The density of Mo2TeSe2S (Cm) as a function of strain along [001] under uniaxial stress

For Mo2TeSe2S (Cm), the density depends on the strain along [001] under uniaxial stress. We look for the setting that gives 6.63 g/cm³, within 0.01 g/cm³, using r2SCAN+D3(BJ) in VASP. The available settings are limited to -1.2, 0, +1.2 and +2.4 %. Other settings cannot be computed.

We start at 0 %. The result is 6.73 g/cm³.

Here the result is too high. Since stretching a crystal usually lowers its density, we can tell where to look rather than guess. The next run uses +1.2 %, and it yields 6.69 g/cm³.

Following the straight line through the last two runs leads to about +3.0 %. So the next run is at +2.4 %, which yields 6.64 g/cm³.

That is close enough to 6.63 g/cm³, and we can stop here.

The table below lists every run described above, in the order in which it was made.

```
strain (%)  density (g/cm³)
0                      6.73
1.2                    6.69
2.4                    6.64
```